At what biaxial strain in its plane does the ionisation energy of Mg2H2O3 (single layer) come to 3.858 eV, give or take 0.005 eV? This search answers the question with PBEsol calculations run in VASP 6.6.1. Runs are available at 0, +0.75, +1.5 and +3 % and at no other settings.

A first calculation at +1.5 % returns 3.804 eV. The result is lower than wanted. Which way to move is not yet known from one run, so the next calculation is at +0.75 %. It gives 3.775 eV. From the last two results, a linear estimate places the target at roughly +2.90 %. The run at +3 %, the nearest available setting, yields 3.855 eV. That is within the tolerance, and the search stops here, after three runs in total.